Selecting one of the crystals of space group R-3 by elastic constant C11

Which of 11 crystals of space group R-3 has an elastic constant C11 of 273 GPa, within 10 GPa? I calculated the elastic constant C11 with PBE in VASP, one candidate at a time.

I start from the volumes per atom obtained in earlier calculations, which the table below gives for each candidate.

| candidate | volume per atom (Å³) |
|---|---|
| MgSnO3 | 11.700 |
| HfNiO3 | 11.448 |
| LiNbO3 | 11.444 |
| ZnSnCl6 | 24.459 |
| AlInS3 | 20.093 |
| LaScB2O6 | 12.068 |
| W3MoO12 | 14.049 |
| ZnSiO3 | 9.347 |
| La2AlBiO6 | 14.150 |
| MgGeO3 | 10.075 |
| MgSiO3 | 9.044 |

I relied on a trend seen in earlier results for crystals of space group R-3: where the volume per atom is larger, the elastic constant C11 mostly falls.

For the first candidate, MgSiO3, the elastic constant C11 is 420 GPa.

Too high, so I looked for a larger volume per atom and took La2AlBiO6 (14.150 Å³). The result is 231 GPa.

The linear estimate from the last two results is a volume per atom of about 13.015 Å³. Among the remaining crystals, LaScB2O6 with 12.068 Å³ is nearest, and its result is 254 GPa.

A straight line through the last two results puts the target at a volume per atom of about 10.348 Å³. Of the remaining candidates, MgGeO3 comes nearest, at 10.075 Å³. It gives 336 GPa.

A straight line through the last two results puts the target at a volume per atom of about 11.606 Å³. Of the remaining candidates, MgSnO3 comes closest (11.700 Å³), and it gives 272 GPa.

This crystal is the one I was looking for.